This section looks for the pressure that gives LiNbNCl (P-6m2) a change in volume per atom of -9.607 %, within 0.400 %. All runs use PET-OMat-S in UPET 0.3.1. Calculations are available only at 3, 6, 9 and 12 GPa.

The starting point is 6 GPa. There the value is -7.403 %.

The target is lower than this. To learn which way to go, a second run is made at 3 GPa. It yields -4.273 %.

The last two runs define a straight line. It meets the target at about 8.1 GPa. The next run is at 9 GPa, the nearest available setting, and gives -9.798 %.

This value is close enough to the target. The search is complete.